Search among point defects in crystals that contain bismuth for a target change in volume per atom

Which of 9 point defects in crystals that contain bismuth has a change in volume per atom of −2.463 %, within 0.080 %? To answer this, we calculated the change in volume per atom of the candidates one at a time, with PBE+D3(BJ) in VASP.

Earlier calculations have already given the distance to the site's neighbours for every candidate, and these values are collected in the following table.

```
candidate	crystal structure	defect	mean distance to neighbours (Å)
Bi3SbTe6	R3m	P-doped, cell of 30 atoms	2.74
BiSbTe2Se	R3m	S-doped, cell of 35 atoms	2.98
Bi4Se3	R-3m	N-doped, cell of 28 atoms	2.29
Bi3Sb3Te8Se	Cm	As-doped, cell of 30 atoms	2.99
YBiTe3	R3m	8.33% I, +0.8% biaxial strain in the (0001) plane	3.36
Bi3SbTe4Se2	R3m	Si-doped, cell of 30 atoms	2.89
BiSbTeSe2	R3m	Ti-doped, cell of 35 atoms	2.74
BiSb3Te3Se3	Cm	P-doped, cell of 30 atoms	2.90
BiBr3	P-31m	5.56% Te	3.03
```

Within point defects in crystals that contain bismuth, earlier results show the distance to the site's neighbours and the change in volume per atom rising together for the most part, with a larger distance to the site's neighbours mostly meaning a larger change in volume per atom, and this informed the order of the search. A first calculation, for As-doped Bi3Sb3Te8Se, yielded a change in volume per atom of −1.360 %. Since the value lay above the target, the next candidate was P-doped Bi3SbTe6, which has a smaller distance to the site's neighbours of 2.74 Å, and its calculation returned −2.173 %. That was higher than wanted, so the search continued with N-doped Bi4Se3, which has a smaller distance to the site's neighbours at 2.29 Å. Its result was −2.449 %. With this result the sought crystal had been found, and no further candidates were examined.